Which thickness of a film with (11-20) faces brings the mean nearest-neighbour distance of ZnSiCS (R3m) to a set value?

We look for the thickness of a film with (11-20) faces that brings the mean nearest-neighbour distance of ZnSiCS (R3m) to 1.9767 Å, with a tolerance of 0.0010 Å. Each run uses PBEsol in GPAW 26.7.0. For this task, you pick your runs from 4.9, 6.6, 8.2 and 9.9 Å and from nothing else.

A first calculation at 4.9 Å gives 1.9493 Å. Since the first run sits at an end of the available range and falls short of the target, the search continues on the one side that is left. The next run uses 6.6 Å and gives 1.9507 Å.

The result approaches the target without reaching it, so 9.9 Å comes next and gives 1.9761 Å. With this result the search is complete.